For LaInN2 (P4/mmm), we search for the pressure that brings the density of states near the Fermi level to 0.176 states/eV per atom. A result within 0.004 states/eV per atom counts as a match. The method is r2SCAN+rVV10, and the program is VASP. Only the following settings are possible for the runs: 0, 3, 6 and 12 GPa.

The first run is at 6 GPa. It gives 0.210 states/eV per atom. That is too high. To find out which way to go, we make a second run at 3 GPa. The result is 0.234 states/eV per atom. We draw a straight line through the last two results. It meets the target at about 10.2 GPa. So we run at 12 GPa, the closest available setting, and get 0.178 states/eV per atom. This is within the tolerance, and the search is finished.